**Which of the crystals of space group P-1 has the formation energy we are after?**

The task is to find which of 14 crystals of space group P-1 has a formation energy of -0.6722 eV/atom, within 0.1000 eV/atom. We shall calculate the formation energy with PBEsol in Quantum ESPRESSO, taking one candidate after another. Here is the volume per atom of each candidate, as found in earlier calculations.

```
candidate    volume per atom (Å³)
SrCaMg2O8                    11.5
YNbO4                        12.2
V2GaBiO8                     11.5
Zn2PHS5                      19.6
Mg2ZnCoF8                    11.2
Ga3PN2                       14.2
WMoO6                        13.4
Na4SiO4                      12.9
Zn3CdSe4O12                  11.8
V2GaInO8                     10.4
ZrTiSi4                      15.2
TiTaNbVSe8                   20.5
ScTaO4                       10.8
ScV2GaO8                     10.1
```

In earlier results for crystals of space group P-1, the volume per atom and the formation energy mostly rise together, with a larger volume per atom going with a higher formation energy. This tells us which candidate to pick. First, ScTaO4: the calculation gives -3.2832 eV/atom. Since the value is too low, we look for a larger volume per atom. Zn2PHS5 has 19.6 Å³, and its result is -0.4168 eV/atom. Too high. Following the rule of thumb, we move to a smaller volume per atom and try ZrTiSi4 (15.2 Å³), which gives -0.6833 eV/atom. The result is near enough to -0.6722 eV/atom, and this crystal is the one we wanted.